**Steering the density of Ca2TiSnO6 (P4/mmm) with the pressure**

The density of Ca2TiSnO6 (P4/mmm) should come to 4.51 g/cm³, within 0.01 g/cm³. The question is which pressure achieves this, and PET-OMat-S calculations in UPET settle it. The calculations could be run only at 0, 3, 6, 9 and 12 GPa.

The search begins at 6 GPa, which gives 4.67 g/cm³. So far the value is too high. Physics tells us that pressure raises the density. That points the search toward 3 GPa. The run there gives 4.59 g/cm³. A linear estimate from the last two runs puts the target near 0.0 GPa. We run at 0 GPa, the nearest setting. The result is 4.51 g/cm³. It lies within the tolerance of the target. No further run is needed.